This search goes through 8 crystals of space group Immm that contain fluorine, calculating one band gap at a time with PBEsol in GPAW, until one comes within 0.10 eV of 2.70 eV. From earlier calculations, the candidates have the following values of mean nearest-neighbour distance.

```
candidate   mean nearest-neighbour distance (Å)
ZnSn2F6                                  2.1281
GaSnF5                                   1.9707
Ca2ZnF6                                  2.2208
ZnCd2Br4F2                               2.3319
ZnCd2F6                                  2.2071
AlFeF5                                   1.8292
CrAlF5                                   1.8308
MgZn3F8                                  2.0104
```

The choice of candidate is guided by earlier results for crystals of space group Immm that contain fluorine, in which a larger mean nearest-neighbour distance mostly came with a larger band gap.

First, we calculate Ca2ZnF6. The result is 5.19 eV. That is too high. Moving to a smaller mean nearest-neighbour distance, we take MgZn3F8, whose mean nearest-neighbour distance is 2.0104 Å. Its result is 3.95 eV. Too high. The next choice is CrAlF5, with a smaller mean nearest-neighbour distance of 1.8308 Å, and it yields 0.00 eV. The linear estimate from the last two results is a mean nearest-neighbour distance of about 1.9536 Å. The closest remaining candidate is GaSnF5, with 1.9707 Å, and it yields 2.77 eV. This crystal is the one we were looking for, so the search ends after four runs.